Search among crystals of three elements for a given effective hole mass

Of 8 crystals of three elements, the one whose effective hole mass equals 0.22 mₑ to within 0.03 mₑ is to be identified. Calculations are done singly, with PBEsol using VASP. The candidates and their band gap, as obtained in earlier calculations, are as follows.

```
candidate              band gap (eV)
LiInSe2 (P-4m2)                 1.18
Cd7HgS8 (Cm)                    0.85
Mg3AsP (P-3m1)                  1.01
B8P3N5 (Cm)                     0.98
ScPdAs (half-Heusler)           0.50
K3NbSe4 (R3c)                   1.70
CsAgO (I4/mmm)                  1.42
Li4MgP2 (R-3m)                  0.68
```

Among crystals of three elements, a larger band gap has in earlier results mostly gone with a larger effective hole mass, and the selection is made accordingly. The first calculation, for Li4MgP2, yielded 0.78 mₑ. Too high. Following the rule of thumb, ScPdAs was chosen next for its smaller band gap of 0.50 eV, and it gave 0.21 mₑ. The result matches the target of 0.22 mₑ, so this is the crystal that was looked for. The search took two runs.